# Determination of the biaxial strain in the (0001) plane at which ZrS2 (CdI2 type) reaches a target band gap

Target: band gap of ZrS2 (CdI2 type) equal to 1.46 eV, tolerance 0.01 eV. Variable: biaxial strain in the (0001) plane. Method: HSE06@PBE. Program: GPAW 26.7.0. Structures used in these calculations had been relaxed with PBE+D3(BJ). Runs are available only at the following settings: -2.25, -1.5, -0.75 and 0 %.

First run: setting 0 %, result 1.59 eV.

The initial run, at the outermost available setting, gave a value that is too high. One side of the range is left. −1.5 % is tried next and yields 1.47 eV. This is within the tolerance, and the search ends.